Screening crystals of space group Cm for a chosen minimum direct gap

This search covers 12 crystals of space group Cm. The target is a minimum direct gap of 1.217 eV, within 0.090 eV, and each candidate gets its own PBE run in CP2K 2026.2. Earlier calculations give the volume per atom of each candidate. They are listed below.

| candidate | volume per atom (Å³) |
|---|---|
| B4PN3 | 7.40 |
| YAl2N3 | 13.05 |
| AlGaS3 | 19.53 |
| Ga3InP4 | 22.39 |
| Al3In2Sb2As3 | 28.60 |
| Al2InBN4 | 10.64 |
| Si5Ge6Sn | 23.30 |
| Al3GaIn2N6 | 12.54 |
| HfGeSn2N4 | 16.07 |
| Ge6SnTe6Se | 28.34 |
| Ga3B3AsN5 | 11.62 |
| ScInO3 | 13.11 |

Among crystals of space group Cm, volume per atom and minimum direct gap mostly move in opposite directions: a larger volume per atom tends to mean a smaller minimum direct gap. This guides our choice.

We start with Si5Ge6Sn, which gives 0.290 eV. This is too low, so we pick a crystal with a smaller volume per atom: HfGeSn2N4, at 16.07 Å³. It gives 1.734 eV. From the last two results, a straight line gives about 18.66 Å³ for the volume per atom. We take AlGaS3 (19.53 Å³) and get 1.236 eV. The result meets the target of 1.217 eV, so this is our crystal.